We want to find the strain along [001] under uniaxial stress at which Sc3InN4 (P4/mmm) has a mean nearest-neighbour distance of 2.2045 Å, give or take 0.0007 Å. To find it, we run LDA in SIESTA 5.4.2. Runs exist for 0, +0.5, +1 and +1.5 %. Those are the only settings we can pick from.

Starting at +1.5 %, the result is 2.2190 Å. The value so far is too high. We know that stretching a crystal usually moves its atoms apart, so the next setting should lie on the side that corrects this. That points to +0.5 %, which gives 2.2101 Å.

A linear estimate from the last two points puts the target near −0.13 %. So we go to 0 %, the closest available setting, and get 2.2046 Å. That is within the tolerance, so the search ends here, after three runs.

The runs from the steps above are collected in the table below, in order.

```
strain (%)  mean nearest-neighbour distance (Å)
1.5                                      2.2190
0.5                                      2.2101
0                                        2.2046
```